## Finding the biaxial strain in the (001) plane that gives Sc2AlN3 (Immm) a desired in-plane stress

Suppose we need the in-plane stress of Sc2AlN3 (Immm) to be 8.4 GPa, within 2.0 GPa. Calculations with PBEsol in VASP tell us which biaxial strain in the (001) plane achieves this. Calculations are available only at the following settings: -3, -1.5, +1.5 and +3 %.

The search opens with a run at -3 %, which gives -16.7 GPa. The value so far is too low. Since more stretching needs more tensile stress, the next setting to try is -1.5 %, which gives -8.0 GPa. A straight line through the last two runs reaches the target at about +1.3 %. The nearest available setting is +1.5 %, which gives 7.2 GPa. Since this agrees with 8.4 GPa within the tolerance, the search is complete after three runs.